**Selecting from crystals of two elements by elastic constant C12**

We have 11 crystals of two elements and want one with an elastic constant C12 of 164.9 GPa, give or take 5.0 GPa. The elastic constant C12 is obtained from SevenNet-l3i5 calculations in SevenNet, for one candidate after another. The volume per atom of each candidate is known from earlier calculations and is listed below.

\begin{tabular}{lrr}
\hline
candidate & structure & volume per atom (Å³) \\
\hline
Fe7Ru & Im-3m & 11.63 \\
Cu3Pd & Cu3Au type & 12.83 \\
Si7Sn & P-43m & 22.05 \\
GaN & rock salt & 9.76 \\
CdS & zinc blende & 26.20 \\
GeO2 & P4\_12\_12 & 15.81 \\
Hf5Se4 & I4/m & 21.86 \\
AlCu2 & I4/mmm & 12.69 \\
Cd3Sb2 & Pn-3m & 32.79 \\
TiN & WC type & 9.91 \\
MnNi & CsCl type & 12.42 \\
\hline
\end{tabular}

In earlier results for crystals of two elements, candidates with a larger volume per atom have mostly had a lower elastic constant C12, which points the search in a useful direction.

The first candidate is Si7Sn, with an elastic constant C12 of 54.2 GPa.

To bring the value up, we pick GaN, whose volume per atom of 9.76 Å³ is smaller. This yields 177.8 GPa.

A linear estimate based on the last two results suggests a volume per atom of about 11.04 Å³. We therefore calculate Fe7Ru, whose volume per atom of 11.63 Å³ is the nearest remaining, and find 124.8 GPa.

The linear estimate from the last two results places the target near a volume per atom of 10.22 Å³. The closest remaining candidate is TiN, at 9.91 Å³, which yields 163.1 GPa.

This result is within the tolerance of the target value, so the search stops, having needed four runs.